# Tuning the minimum direct gap of TaAsF8 (Cmmm) by varying the pressure

The aim of this part was to find the pressure at which the minimum direct gap of TaAsF8 (Cmmm) reached 2.974 eV, within 0.009 eV. To answer this, calculations were run with r2SCAN+rVV10 in VASP 6.6.1. For the geometry, structures that had previously been relaxed with PBE+D3(BJ) were used. Calculations could be done only for the settings 0, 0.5, 1, 1.5 and 2 GPa, and no values between or beyond these were available.

A first run was made at 0 GPa. It gave 3.073 eV.

Since the first run had been at the end of the available settings and its value was too high, the remaining candidates all lay on one side. Running 1 GPa next gave 3.000 eV.

A linear estimate from the last two runs put the target at about 1.36 GPa. The closest setting available was 1.5 GPa, and the run there gave 2.956 eV.

In the end no available setting worked. The target, 2.974 eV, was between the values from 1 GPa and 1.5 GPa, and both missed the tolerance. The best of these was 1.5 GPa at 2.956 eV. A linear fit between the two results suggested about 1.30 GPa.